Finding the biaxial strain in the (11-20) plane that gives Ta2W3CN4 (P-6m2) a chosen density

For Ta2W3CN4 (P-6m2), the density depends on the biaxial strain in the (11-20) plane. We look for the setting that gives 16.02 g/cm³, within 0.04 g/cm³, using PBEsol in VASP. The available settings are limited to -2, -1, 0, +1 and +2 %. Other settings cannot be computed.

At -1 %, the starting point, the value comes out as 15.81 g/cm³.

Here the result is too low. Since stretching a crystal usually lowers its density, we can tell where to look rather than guess. The next run uses -2 %, and it yields 16.01 g/cm³.

This meets the target of 16.02 g/cm³ within the tolerance. The search took two runs.